### A target substitution energy among point defects in crystals that contain cobalt

The search covers 10 point defects in crystals that contain cobalt and looks for a substitution energy of 1.340 eV, allowing 0.100 eV. Candidates are calculated singly with r2SCAN, using the unnamed plane-wave code. Earlier calculations already provide the change in volume per atom for every candidate, and these values are collected in the following table.

```
candidate,crystal structure,defect,change in volume (%)
TiCo2,cubic Laves,"Hf-doped, cell of 24 atoms",1.338
Co2CuS4,spinel,"Ag-doped, cell of 28 atoms",2.319
CoNi4Si10,Immm,"Zn-doped, cell of 30 atoms",3.091
FeCo2Ge,Heusler,"Si-doped, cell of 32 atoms",-0.637
Ti4Co7Ge6,Im-3m,"Ga-doped, cell of 34 atoms",-0.021
CoCu2SnS4,I-42m,"Sb-doped, cell of 32 atoms",4.164
Co,fcc,"Sb-doped, cell of 27 atoms",2.961
Al3Co,P4/mmm,"Au-doped, cell of 32 atoms",1.911
AlFeCo2,Heusler,"Sn-doped, cell of 32 atoms",2.111
CoNiSi2,Pmc2_1,"Ga-doped, cell of 32 atoms",0.559
```

The choice is guided by earlier results for point defects in crystals that contain cobalt, where the substitution energy is mostly higher when the change in volume per atom is larger.

For Hf-doped TiCo2, the first crystal calculated, the substitution energy is -0.148 eV. The result falls short of the target, so the search moves to Zn-doped CoNi4Si10, whose change in volume per atom of 3.091 % is larger. It gives 3.535 eV. From the last two points, a linear estimate suggests a change in volume per atom of roughly 2.046 %. The candidate nearest to this is Sn-doped AlFeCo2, with 2.111 %, and its result is 1.432 eV. This crystal is therefore the one the search was looking for, and the search ends after three runs.